### Searching crystals that contain silicon for a chosen Debye temperature

Out of 13 crystals that contain silicon, one with a Debye temperature of 349.22 K is sought, within 8.00 K. Each candidate is calculated in turn with PET-OMat-S in UPET. The table below gives the mean atomic mass of each candidate, known in advance.

| candidate | structure | mean atomic mass (u) |
|---|---|---|
| Ru4Si3Ge | R3 | 70.15 |
| HfTaCo4Si4 | Cmmm | 70.75 |
| SiGePbC | R3m | 79.98 |
| TaNi2PtSi4 | Pm | 75.72 |
| Cr6InSi | Pm-3 | 56.86 |
| Co3Mo3Si2Sn2 | Pm | 75.82 |
| FeSi2 | fluorite | 37.34 |
| Co2SiGe3 | Pn-3m | 60.64 |
| Co5PtSi3 | Amm2 | 63.78 |
| ZrTiCo4Si4 | C2/m | 48.72 |
| Si20Ge2SnPb | P1 | 43.04 |
| ZnNiSi2O6 | C2/c | 27.62 |
| Ta3SiGe5 | C2 | 103.79 |

The search relies on a trend seen in earlier results for crystals that contain silicon. Those with a higher mean atomic mass mostly have a lower Debye temperature. First comes Co5PtSi3, with a Debye temperature of 404.15 K. Too high. The search moves to a higher mean atomic mass and takes SiGePbC (79.98 u). Its result is 288.91 K. The last two results, on a straight line, point to a mean atomic mass of about 71.50 u. Among those left, HfTaCo4Si4 is closest with 70.75 u. Its result is 455.84 K. By a linear estimate from the last two results, the target lies near a mean atomic mass of 76.65 u. The closest candidate left is Co3Mo3Si2Sn2 (75.82 u). It gives 353.15 K. This crystal is the one that was looked for, and the search ends after four runs.